# Selection of a crystal with a prescribed minimum direct gap from crystals of three elements

Calculations with revPBE+D3(BJ) in CP2K are used to find, among 15 crystals of three elements, one whose minimum direct gap equals 1.8 eV within 0.1 eV. One candidate is calculated at a time. The geometries used here were obtained from an earlier relaxation with PBE.

The candidates and their known mean atomic mass are as follows.

```
candidate          mean atomic mass (u)
In5AsP4 (I-4m2)                    77.3
Al2AsP (R3m)                       40.0
Rb2PbO3 (Cmc2_1)                   71.0
SnSiO4 (I4_1/amd)                  35.1
AlGa5N6 (Cm)                       38.3
Ga2AsP (R3m)                       61.3
Mg5ZnO6 (C2/m)                     23.6
CaGe2O5 (P-1)                      33.2
AlCuS2 (I-42d)                     38.7
Zn3CdO4 (Pm)                       46.6
Cu2PbO2 (C2/c)                     73.3
CsRbI8 (Pc)                       123.4
Si4SnC5 (R3m)                      29.1
InAlN2 (P3m1)                      42.5
AlGaO3 (Cm)                        28.9
```

The search draws on a tendency seen in earlier results for crystals of three elements, where those with a higher mean atomic mass mostly have a smaller minimum direct gap.

For In5AsP4, the first crystal calculated, the minimum direct gap is 0.2 eV.

Too low, so the search moves to a lower mean atomic mass. SnSiO4, with 35.1 u, gives 1.8 eV.

This value lies within the tolerance, which identifies the crystal sought. The search stops after two runs.